### Finding a crystal with a given elastic constant C33 among crystals that contain nitrogen

The task: among 9 crystals that contain nitrogen, find one with an elastic constant C33 of 822 GPa, give or take 10 GPa. Each candidate is calculated separately with PET-MAD-S 1.6, using UPET 0.3.1.

Here is the volume per atom of each candidate, taken from earlier calculations.

| candidate | volume per atom (Å³) |
|---|---|
| ScAl2GaN4 (R-3m) | 9.248 |
| TiNb2MoN4 (P-6m2) | 10.357 |
| TiMoN2 (P-3m1) | 9.897 |
| TaAlN (P4/nmm) | 13.020 |
| Al2Ga3InN6 (P3m1) | 11.721 |
| B5PN4 (R3m) | 6.847 |
| ZrTi2Ta2N5 (R3m) | 10.539 |
| La2SnS2N2 (P-6m2) | 20.462 |
| AlInBN3 (P3m1) | 10.576 |

To choose the next candidate, we use a trend from earlier results for crystals that contain nitrogen: where the volume per atom is larger, the elastic constant C33 is mostly lower. As a first try we take Al2Ga3InN6. The calculated elastic constant C33 is 364 GPa. Being below the target, the result points to a smaller volume per atom. For B5PN4 (volume per atom 6.847 Å³), the calculation gave 828 GPa. So this crystal is the one we were looking for.